## A target refractive index among crystals that contain germanium

We seek a crystal among 13 crystals that contain germanium with a refractive index of 2.6, within 0.1. The refractive index is computed for one candidate at a time. The calculations use r2SCAN in the unnamed code.

From earlier calculations we have the following minimum direct gaps.

| candidate | minimum direct gap (eV) |
|---|---|
| GeSe2 (I-42d) | 2.2 |
| Ba2SiGeN4 (I-4) | 3.0 |
| MgSc2GeO6 (P2_1/c) | 5.1 |
| GeSnO4 (P2/c) | 2.4 |
| La2MgGeO6 (R-3) | 5.0 |
| GeO2 (P3_121) | 4.3 |
| Ge3N4 (P31c) | 2.8 |
| Mg2SiGeO6 (C2/m) | 4.6 |
| BeAg2GeS4 (I-4) | 2.0 |
| K2Li2GeSe4 (Fddd) | 1.9 |
| K2Au2GeSe4 (Fddd) | 1.7 |
| GeO2 (P6_222) | 4.1 |
| Si5GeN8 (I-4) | 4.5 |

The choice rests on earlier results for crystals that contain germanium. There, a larger minimum direct gap mostly comes with a lower refractive index.

1. The first candidate is Ba2SiGeN4. Its refractive index comes out as 2.4.
2. The value falls short of the target. We pick a smaller minimum direct gap. BeAg2GeS4 has 2.0 eV and yields 2.5.

This crystal fits. The search is complete after two runs.